We want a crystal with a minimum optical phonon frequency of 144.88 cm⁻¹, to within 8.00 cm⁻¹, from a list of 10 crystals of three elements. The calculations, with PBE in CP2K 2026.2, go one candidate at a time. Previous calculations have established the bulk modulus of every candidate. These values are collected in the following table.

```
candidate  structure  bulk modulus (GPa)
Rb2PtSi2       P-3m1                  21
GaIn2As3        P3m1                  51
SiSnPb            Cm                  39
InBP2           P3m1                  81
Al2AsP         P-4m2                  74
ZrZn2In       P4/mmm                  90
KTlI2          P-3m1                  12
HfSiC2         P-4m2                 173
AlCuIr          Pmmm                 145
BPO4             I-4                  60
```

The choice of candidates is guided by what earlier results show for crystals of three elements: a higher bulk modulus usually comes with a higher minimum optical phonon frequency. Starting with BPO4, we find a minimum optical phonon frequency of 228.42 cm⁻¹. The result is above the target. Turning to a crystal with a lower bulk modulus, we pick KTlI2 (12 GPa) and get 30.15 cm⁻¹. A straight line through the last two results puts the target at a bulk modulus of about 40 GPa. Of the candidates left, SiSnPb comes nearest (39 GPa), and it gives 34.34 cm⁻¹. The result is below the target. Turning to a crystal with a higher bulk modulus, we pick GaIn2As3 (51 GPa) and get 36.85 cm⁻¹. No crystal turns up at the end of this search. What the calculations have shown, combined with the rule used to pick candidates, is that the right bulk modulus should fall between 51 GPa and 60 GPa. None of the candidates still untested has a value in that interval. Among the four runs carried out, BPO4 came nearest, at 228.42 cm⁻¹.